### Which of the crystals of space group I4/mmm has the maximum zone-centre phonon frequency without LO shift we want?

Among 8 crystals of space group I4/mmm, the aim is one with a maximum zone-centre phonon frequency without LO shift of 396.64 cm⁻¹, give or take 9.00 cm⁻¹. The maximum zone-centre phonon frequency without LO shift is calculated with SevenNet-0+D3(BJ) in SevenNet for one candidate after another. For every candidate, the volume per atom is known from previous calculations:

| candidate | volume per atom (Å³) |
|---|---|
| Ti2N2O | 14.13 |
| Zr2N2O | 17.99 |
| Li3Cl2F | 13.88 |
| Th2SeN2 | 20.30 |
| Th2SN2 | 19.54 |
| K2HgF4 | 19.90 |
| Sc2AlN3 | 10.33 |
| Ca3Ga2Cl2O5 | 14.02 |

Earlier results for crystals of space group I4/mmm show that those with a larger volume per atom mostly have a lower maximum zone-centre phonon frequency without LO shift, which helps guide the choice. The search starts with Ca3Ga2Cl2O5, which gives 790.04 cm⁻¹. Above the target, then. Next in line is K2HgF4, chosen for its larger volume per atom of 19.90 Å³, and it gives 396.31 cm⁻¹. This crystal fits, and the search ends here.